For Ti2NiMoSi4 (Pm), the shear strain between [010] and [001] that gives a mean nearest-neighbour distance of 2.374 Å, within 0.002 Å, is sought with PBEsol calculations in VASP. Runs can be made at 0, +2.25, +4.5 and +6.75 % and at no other settings.

Starting at +4.5 % gives 2.346 Å.

Too low so far. With a single run the direction is unknown, so +6.75 % is tried next: 2.330 Å.

On a straight line through the last two points, the target lies at about +0.6 %. A run at the nearest setting, 0 %, gives 2.373 Å.

That is close enough to 2.374 Å, within tolerance, so no further run is made.

The table below lists each run in the order it was made.

| strain (%) | mean nearest-neighbour distance (Å) |
|---|---|
| 4.5 | 2.346 |
| 6.75 | 2.330 |
| 0 | 2.373 |